# Density among crystals of space group Amm2 that contain silicon

The task is to find, among 13 crystals of space group Amm2 that contain silicon, one with a density of 9.830 g/cm³, within 0.200 g/cm³. Candidates are calculated one by one with PBE in VASP 6.6.1. The table lists the mean atomic mass of each candidate, which is already known:

| candidate | mean atomic mass (u) |
|---|---|
| NiPd5Si2Ge | 79.95 |
| Li4SiSnAs4 | 47.42 |
| MgZnSi4O10 | 22.63 |
| Li4SiSnP4 | 29.85 |
| Zr2HfSiO8 | 43.08 |
| Ta3Nb3Si4 | 93.39 |
| HfVSi4 | 56.96 |
| VSi | 39.51 |
| HfTi4Nb5Si6 | 62.69 |
| ZrHf2SiO8 | 50.36 |
| Li4SiSnSb4 | 66.16 |
| HfTa6NbSi8 | 98.86 |
| SiGe7 | 67.06 |

We rely on a trend seen in crystals of space group Amm2 that contain silicon. There, the density is mostly higher when the mean atomic mass is higher. The trend applies only to crystals of space group Amm2 that contain silicon.

First comes HfTa6NbSi8. The calculated density is 10.085 g/cm³. Too high. Next comes Ta3Nb3Si4, whose mean atomic mass is lower at 93.39 u. Its result is 9.726 g/cm³. This is within the tolerance. The search is complete.